This search covers 10 crystals of space group C2/m. It seeks a formation energy of -2.43 eV/atom (tolerance 0.10 eV/atom) and calculates it with r2SCAN in the unnamed plane-wave code for one candidate at a time.

The table gives the known mean atomic mass for every candidate.

```
candidate    mean atomic mass (u)
Co3PtSi8                     49.7
Ag2Mo3                      100.7
Pb5SeS4                     124.3
CoW7                        168.2
In2O3                        55.5
Mg5Cd2O7                     32.7
MgSn2Pb3Te6                 137.4
CaCu2Sn2                     80.9
NbGaO4                       37.8
TiMoSi4                      42.7
```

Earlier results for crystals of space group C2/m show that those with a higher mean atomic mass mostly have a higher formation energy. This guides the choice here.

The first candidate is Co3PtSi8. Its formation energy comes out at -0.43 eV/atom.

Too high, so next is Mg5Cd2O7, with its lower mean atomic mass (32.7 u). It comes out at -2.40 eV/atom.

This is the crystal that was sought, and the search ends.